Task: find the biaxial strain in the (001) plane at which the minimum optical phonon frequency of SrCl2 (fluorite) reaches 126.3 cm⁻¹, within 0.9 cm⁻¹. Each run calculates the minimum optical phonon frequency with PBEsol in GPAW. Only the settings 0, +1, +2 and +3 % are available for runs.

A first run at 0 % yields 143.9 cm⁻¹. The first run used an end of the available range and gave a value above the target. Only settings on one side remain, so +2 % is run next. It gives 132.1 cm⁻¹. From a straight line through the last two results, the target lies near +3.0 %. At +3 %, the closest available setting, the result is 126.1 cm⁻¹. That is close enough to 126.3 cm⁻¹, and no further runs are made.